The goal here is to find, among 9 crystals of space group C2/c that contain oxygen, one with a minimum direct gap of 0.969 eV, within 0.100 eV. Candidates were calculated one after another with PBE in VASP. Structures were relaxed with PBEsol first, and the properties were then calculated on those fixed structures with a different method.

We already know the mean atomic mass for all candidates, as shown below.

```
candidate  mean atomic mass (u)
InCuW2O8                  56.17
MgGeO3                    28.99
TiO2                      26.62
YNbO4                     40.97
AlCuW2O8                  48.85
ScCuW2O8                  50.35
Al2Ge2O7                  28.29
Sr2ScTaO6                 49.71
GaCuW2O8                  52.41
```

Earlier results for crystals of space group C2/c that contain oxygen show that those with a higher mean atomic mass mostly have a smaller minimum direct gap. This guides the choice of the next candidate.

Starting with GaCuW2O8, the calculated minimum direct gap is 0.846 eV. Below the target, so the search turns to a lower mean atomic mass. For ScCuW2O8, with a mean atomic mass of 50.35 u, the result is 0.968 eV. The search is finished: this is the crystal that was sought, found after two runs.